### A crystal with a chosen density of states near the Fermi level among crystals with the rock-salt structure that contain arsenic

Among 9 crystals with the rock-salt structure that contain arsenic, one with a density of states near the Fermi level of 0.525 states/eV per atom is sought. The tolerance is 0.010 states/eV per atom. Candidates are calculated one after the other with LDA in CP2K. Earlier calculations supply the mean nearest-neighbour distance. The table gives it for every candidate.

| candidate | mean nearest-neighbour distance (Å) |
|---|---|
| GeAs | 2.6528 |
| GaAs | 2.6363 |
| AlAs | 2.6061 |
| TiAs | 2.5396 |
| InAs | 2.8096 |
| ZrAs | 2.6827 |
| YAs | 2.8458 |
| MnAs | 2.5128 |
| SnAs | 2.8328 |

The candidates are crystals with the rock-salt structure that contain arsenic. For such crystals with the rock-salt structure that contain arsenic, earlier results link a larger mean nearest-neighbour distance with a lower density of states near the Fermi level in most cases. The choice relies on this link. A first calculation for YAs gives 0.115 states/eV per atom. The result is too low. Next comes TiAs, with a smaller mean nearest-neighbour distance of 2.5396 Å. Its value is 0.719 states/eV per atom. Linear estimate: the target lies at a mean nearest-neighbour distance of about 2.6379 Å. Among those left, GaAs is closest, with 2.6363 Å. It gives 0.530 states/eV per atom. It matches the target of 0.525 states/eV per atom. The search stops after three runs.